The task is to find the biaxial strain in the (001) plane at which ZrSi (Pnma) has a mean nearest-neighbour distance of 2.6328 Å, within 0.0040 Å. Each trial is an r2SCAN calculation in the unnamed code. The calculations can be carried out only at the following settings: -3, -1.5, 0, +1.5 and +3 %.

The opening run is made at +1.5 %, and it returns 2.6207 Å. It is known that stretching a crystal usually moves its atoms apart. With the present result too low, that points us towards +3 %, and the calculation there gives 2.6303 Å. This meets the target of 2.6328 Å within the tolerance, and the search ends after two runs.